At which strain along [110] under uniaxial stress does the volume per atom of Pt (fcc) reach 14.766 Å³, within 0.005 Å³? Calculations with LDA in SIESTA answer this. Only the values 0, +1.5, +3 and +4.5 % can be sampled in the calculations.

At +3 %, the first run gives 14.747 Å³.

The value so far is too low. We know that stretching a crystal usually gives it more volume. The next run therefore used +4.5 %. It gave 14.768 Å³.

This is within the tolerance of the target. The search ends here.